Question: which of 11 crystals of space group P4/mmm that contain boron has a lattice parameter a of 3.82 Å, within 0.03 Å? The lattice parameter a is calculated for one candidate at a time with r2SCAN in the unnamed code.

Each candidate's mean atomic mass is already available:

| candidate | mean atomic mass (u) |
|---|---|
| Cd3BN3 | 55.72 |
| Pt2B | 133.66 |
| HfVB2 | 62.76 |
| HfTiB2 | 61.99 |
| ZrVB2 | 40.95 |
| Sc2BN3 | 23.79 |
| LaCd2Ru2B | 96.11 |
| Hg3BN3 | 93.51 |
| TiVB2 | 30.11 |
| ZrHfSiB | 77.15 |
| Ca3BN3 | 24.72 |

Earlier results for crystals of space group P4/mmm that contain boron show that a higher mean atomic mass mostly goes with a larger lattice parameter a. This guides the choice of the next candidate. The first candidate, Sc2BN3, gives 3.12 Å. Since the value is below the target, Hg3BN3 follows, with its higher mean atomic mass of 93.51 u. It gives 3.38 Å. A higher mean atomic mass should raise the result. Candidate Pt2B (133.66 u) gives 3.80 Å. This crystal meets the target within tolerance, found after three runs. End of search.